# Search over biaxial strain in the (001) plane for a chosen density in ZrHf3C2N2 (I4/mmm)

For ZrHf3C2N2 (I4/mmm), the biaxial strain in the (001) plane giving a density of 11.99 g/cm³ within 0.02 g/cm³ is sought by calculation (PBEsol, VASP 6.6.1). Only the following settings are open for runs: -2.25, -1.5, -0.75 and 0 %.

First run at -2.25 %: 12.30 g/cm³.

With the value too high, -0.75 % is taken next, since stretching a crystal usually lowers its density. Obtained: 12.00 g/cm³. That meets the target 11.99 g/cm³ within tolerance. Search stopped after two runs.